# Tuning the in-plane stress of NiPtGe2 (Pm) by biaxial strain in the (100) plane

We look for the biaxial strain in the (100) plane that brings the in-plane stress of NiPtGe2 (Pm) to −6.1 GPa, to within 0.6 GPa, calculating with r2SCAN in VASP 6.6.1. The settings available for the runs were -2.4, -1.2, +1.2 and +2.4 %, and no others.

We start at +2.4 %, which gives 5.0 GPa.

The value so far is too high. Since more stretching needs more tensile stress, the next setting should lie on the side that corrects this, so we try −1.2 %, which gives −2.9 GPa.

A linear estimate from the last two runs puts the target near −2.7 %, so we run at −2.4 %, the closest setting available, and get −6.0 GPa.

With this result inside the tolerance, we can stop the search.